### Search over strain along [11-20] under uniaxial stress for a target density of GaSe (P-6m2)

This section records a search for the strain along [11-20] under uniaxial stress at which the density of GaSe (P-6m2) equals 5.022 g/cm³ to within 0.005 g/cm³. All runs used PBE+D3(BJ) in VASP. I can only run the calculation at the following settings: -1.2, 0, +1.2 and +2.4 %.

A first calculation at 0 % gives 5.056 g/cm³. The current value is too high. From physics, stretching a crystal usually lowers its density. The next setting is therefore +1.2 %, and there the value is 5.025 g/cm³. This is within the tolerance, so I ended the search here.